Locating the biaxial strain in the (100) plane at which Zr2HfTiSe8 (P2/m) attains a given volume per atom

At what biaxial strain in the (100) plane does the volume per atom of Zr2HfTiSe8 (P2/m) reach 23.950 Å³, within 0.030 Å³? We answer this with rev-vdW-DF2 calculations in VASP. Runs are limited to -1, -0.5, 0, +0.5 and +1 %, and no intermediate settings are available.

We begin at 0 %, which gives 24.122 Å³. So far the value is too high. It is known that stretching a crystal usually gives it more volume. The search therefore moves to -1 %, which gives 23.786 Å³. The last two results define a straight line that meets the target at about -0.51 %. At -0.5 %, the nearest setting available, the value is 23.952 Å³. This lies within the tolerance, and the search is complete after three runs in total.